Task: find the biaxial strain in the (001) plane that brings the in-plane stress of NbN (I4_1md) to -10.9 GPa. The result may deviate by 2.0 GPa. We compute with PBEsol in Quantum ESPRESSO 7.5. Only the following settings can be computed: -2.4, -1.2, +1.2 and +2.4 %.

At +1.2 %, the first run yields 9.3 GPa.

The value so far is too high. We know that more stretching needs more tensile stress. The next setting is therefore -2.4 %. It gives -21.5 GPa.

A linear estimate puts the target at about -1.2 %. The closest setting we can use is -1.2 %. This yields -10.3 GPa.

This is within the tolerance. The search ends.